Which of these 8 crystals of space group Pmmm has a maximum zone-centre phonon frequency without LO shift of 217.5 cm⁻¹, to within 4.0 cm⁻¹? We work through them one at a time with PET-OMat-S in UPET.

From earlier calculations we already know the mean nearest-neighbour distance of every candidate. Here they are:

```
candidate  mean nearest-neighbour distance (Å)
Pb4TeSe2S                                3.075
Co3Ag                                    2.434
ZrTa3Si4                                 2.639
TaCoRhIr                                 2.701
TiTaCoRu                                 2.665
Ca3Y3Sn2                                 3.433
AlCuAgPt                                 2.661
AlCuAg                                   2.614
```

Among crystals of space group Pmmm, a larger mean nearest-neighbour distance mostly goes with a lower maximum zone-centre phonon frequency without LO shift, according to earlier results. This tells us where to look first. For ZrTa3Si4, the first candidate, the maximum zone-centre phonon frequency without LO shift is 410.3 cm⁻¹. The result is above the target. We move to a larger mean nearest-neighbour distance and pick Ca3Y3Sn2 (3.433 Å), which gives 217.3 cm⁻¹. That is close enough to 217.5 cm⁻¹, and this crystal is the one we were after.